This search concerns La2SeO2 (P-3m1). We want its mean nearest-neighbour distance to come to 2.534 Å, within 0.002 Å, by choosing the strain along [0001] under uniaxial stress. Each setting is calculated with PBEsol in Quantum ESPRESSO 7.5. The calculations can be done only at -2, -1, 0, +1 and +2 %.

The first run is at −1 %. It gives 2.519 Å. The last result was too low. The next step follows from the fact that stretching a crystal usually moves its atoms apart. We therefore try 0 %. The run gives 2.534 Å. The value lies within the tolerance. We stop after two runs.